This section describes a search for the strain along [001] under uniaxial stress at which the calculated band gap of GeSnO4 (Cmmm) equals 2.191 eV within 0.010 eV. All runs used GLLB-SC as implemented in GPAW. Prior to these calculations, the geometries were optimised with PBE. Runs are available at 0, +1, +2 and +3 % and at no other settings.

Starting at 0 %, we obtain 2.446 eV. Since the first run was made at an extreme setting and the value obtained was too high, the remaining settings all lie on one side. Of these, +2 % is the next, and it gives 2.275 eV. A straight line through the last two runs reaches the target at about +3.0 %. The nearest available setting is +3 %, which gives 2.197 eV. With the target of 2.191 eV now matched within the tolerance, the search ends after three runs.